We seek the biaxial strain in the (001) plane for which the volume per atom of Nb8AsP7 (C2) equals 16.39 Å³ within 0.03 Å³. The calculations are done with PBE using VASP. Calculations could be carried out at -0.75, 0, +0.75 and +1.5 % and at no other settings.

At 0 %, the calculation yields 16.18 Å³.
The result so far is too low. It is known that stretching a crystal usually gives it more volume. The next run therefore uses +0.75 %. It gives 16.37 Å³.
This is close enough to the target value of 16.39 Å³. The search therefore ends.